The aim is to find, among 13 crystals that contain cobalt, one with a longitudinal speed of sound of 5.250 km/s, within 0.090 km/s. Candidates are calculated one by one with PET-OMat-S in UPET.

The candidates and their known mean atomic masses:

| candidate | structure | mean atomic mass (u) |
|---|---|---|
| Co2NiPtSi4 | Pm | 60.5 |
| CoRu | P4/nmm | 80.0 |
| Co4Ru | C2/m | 67.4 |
| CoPtSi2 | P4mm | 77.5 |
| TiAlCoRh | Pmmm | 59.2 |
| Co2Pd2Si3Ge | Pm | 60.9 |
| Ta3NbCo8 | P3m1 | 92.3 |
| CoPt3Si2Ge2 | Pm | 105.7 |
| CoPtSiGe | Pm | 88.7 |
| SrCo2 | cubic Laves | 68.5 |
| Co4Ag | C2 | 68.7 |
| MnCo2Pd2 | R3m | 77.1 |
| CoNiSn2 | P4/mmm | 88.8 |

Within crystals that contain cobalt, earlier results indicate that the longitudinal speed of sound is mostly lower where the mean atomic mass is higher. This guides which candidate comes next.

First calculated is CoRu: 5.911 km/s.

The value exceeds the target, which points to a higher mean atomic mass. Ta3NbCo8, with 92.3 u, gives 5.309 km/s.

This crystal is the one sought, and the search ends.